**A target surface energy in films that contain strontium**

Here's the question. We have 16 films that contain strontium. Which one has a surface energy of 0.607 J/m², within 0.040 J/m²? We calculate the surface energy with PET-OMAD-S in UPET 0.3.1, one candidate at a time.

Each candidate has a known mean nearest-neighbour distance from earlier calculations. They are listed below.

| candidate | crystal structure | film | mean nearest-neighbour distance (Å) |
|---|---|---|---|
| SrMgCuSb2(11-20) | P3m1 | 8.9 Å | 2.756 |
| SrMgSe2(110) | P4/mmm | 8.9 Å | 2.796 |
| SrLiSb(010) | Pnma | 9.5 Å | 2.884 |
| SrPtAs(11-20) | P6_3/mmc | 4.3 Å | 2.610 |
| SrTe(110) | rock salt | 11.7 Å | 3.237 |
| SrB6(311) | Pm-3m | 5.0 Å | 1.835 |
| SrCaTeS(11-20) | R3m | 6.6 Å | 2.877 |
| Sr5Mg(10-10) | R32 | 6.0 Å | 3.543 |
| SrCaTi2O6(100) | I-42m | 5.4 Å | 1.944 |
| BaSrZr2O6(100) | I-42m | 8.8 Å | 2.130 |
| SrCaF4(11-20) | R-3m | 5.9 Å | 2.322 |
| Sr2ZrTiO6(100) | I4/m | 8.4 Å | 2.040 |
| SrSi2(11-20) | CdI2 type | 7.9 Å | 2.682 |
| SrMg2N2(11-20) | P-3m1 | 3.6 Å | 2.106 |
| BaSrO2(110) | P4/mmm | 10.9 Å | 2.515 |
| SrIn2As2(11-20) | P6_3/mmc | 6.5 Å | 2.687 |

Here is a useful trend. Among films that contain strontium, when the mean nearest-neighbour distance is larger, the surface energy is mostly lower. Earlier results show this. We follow it. First candidate: SrMgSe2(110). Result: 0.266 J/m². Below target. Next is SrCaF4(11-20), whose mean nearest-neighbour distance is smaller, at 2.322 Å. We get 0.617 J/m². That matches 0.607 J/m². This is the one. It took two runs.